## Target volume per atom: a search through crystals that contain rubidium

Of 8 crystals that contain rubidium, one was sought with a volume per atom of 32.56 Å³, within 0.80 Å³. The volume per atom was calculated candidate by candidate, using MACE-MPA-0 in MACE. The table gives the known mean atomic mass of every candidate.

| candidate | mean atomic mass (u) |
|---|---|
| Rb2Ti2Cu2P3N (Fmm2) | 50.07 |
| RbKAu2 (Heusler) | 129.63 |
| RbScNiN2 (P-4m2) | 43.43 |
| RbNaTiO3 (C2/c) | 34.05 |
| Rb5AuSb2 (R-3m) | 108.48 |
| Rb2PtBr6 (Fm-3m) | 93.94 |
| RbVCuN2 (P-4m2) | 45.59 |
| CsRbPtCl6 (F-43m) | 69.57 |

The next candidate was chosen using earlier results for crystals that contain rubidium, in which a higher mean atomic mass mostly came with a larger volume per atom. First candidate: Rb2Ti2Cu2P3N. Its volume per atom came out as 23.33 Å³. To bring the value up toward the target, a higher mean atomic mass was tried: Rb2PtBr6, at 93.94 u, which gave 35.76 Å³. Above target, so the search went to CsRbPtCl6, whose mean atomic mass of 69.57 u is lower. Result: 32.57 Å³. The value fell within the tolerance, so the search ended with this crystal.